Here we search for the biaxial strain in the (0001) plane at which the in-plane stress of Al3As2P (P3m1) equals −3.79 GPa to within 0.30 GPa, using GFN1-xTB in tblite 0.8.0. We can only run the calculation at -2.4, -1.2, +1.2 and +2.4 %.

The first run, at −1.2 %, gives −1.78 GPa. So far the result is too high. We know that more stretching needs more tensile stress, and that points the search toward −2.4 %. The run with −2.4 % gave −3.74 GPa. With that, the result is within the tolerance and the search is done.